### Share of Ti replaced by Hf as a control on the lattice parameter a of TiTe (WC type)

We ask at which share of Ti replaced by Hf the lattice parameter a of TiTe (WC type) reaches 3.703 Å, within 0.005 Å, and answer this with HSE06 calculations in the unnamed code. Calculations are available only at the following settings: 0, 33.3, 50, 83.3 and 100 %.

The first run, at 100 %, gives 3.731 Å. A value that is too high at the very end of the range leaves only one direction open. The search accordingly moves to 50 %, where the result is 3.700 Å.

The value falls within the tolerance, and the search stops here, having used two runs. Between the calculated points, exactly 3.703 Å corresponds to roughly 54.8 %.